The strain along [001] under uniaxial stress required for Fe6PtGe (P4/mmm) to have a mean nearest-neighbour distance of 2.5539 Å, within a tolerance of 0.0009 Å, is found through a series of PBE calculations in VASP. Calculations are available only at the settings -2.4, -1.6, -0.8 and 0 %.

At 0 %, the initial run gives 2.5567 Å.

The value obtained so far is too high. Since stretching a crystal usually moves its atoms apart, the next run uses -0.8 %, which gives 2.5521 Å. No available setting meets the target within the tolerance. The target of 2.5539 Å lies between the results for the neighbouring settings -0.8 % and 0 %, but neither result is close enough. The nearest is -0.8 %, with 2.5521 Å, and a linear interpolation between the two reaches the target at about -0.49 %.